The task is to find the strain along [110] under uniaxial stress at which the transverse strain of TiCoSb (half-Heusler) reaches 0.8 %, within 0.1 %, using optB88-vdW calculations in VASP. Only the settings -2.4, -1.2, +1.2 and +2.4 % were available for the runs.

At +1.2 %, the first run yields -0.3 %. It is known that a crystal that is stretched in one direction usually shrinks across it. With the current value too low, this points to -2.4 %, and the result there is 0.7 %. Here the target of 0.8 % is met within the tolerance, after two runs in total.